Which of 9 crystals of space group Pmm2 that contain arsenic had an effective electron mass of 0.262 mₑ, within 0.010 mₑ? To find out, we calculated the effective electron mass of one candidate at a time, using r2SCAN in GPAW. Earlier calculations had given us the band gap for each candidate. The table below lists them.

```
candidate,band gap (eV)
GaB5As6,0.565
Al3AsP2,1.634
Al4As3P,1.675
Al4SbAs3,1.208
Al2GaBAs4,1.074
Ga4SbAs3,0.518
SrCaAsI,1.058
AlGaIn2Sb2As2,0.354
Al2Ga2SbAs3,0.809
```

We used a trend seen in earlier results for crystals of space group Pmm2 that contain arsenic: those with a larger band gap mostly had a larger effective electron mass. This guided which candidate we picked. The search started with Al3AsP2. The calculation gave 0.304 mₑ. Too high. We moved to a crystal with a smaller band gap and chose Al4SbAs3, at 1.208 eV. Its result was 0.255 mₑ. That was close enough, and we had found the crystal we were after.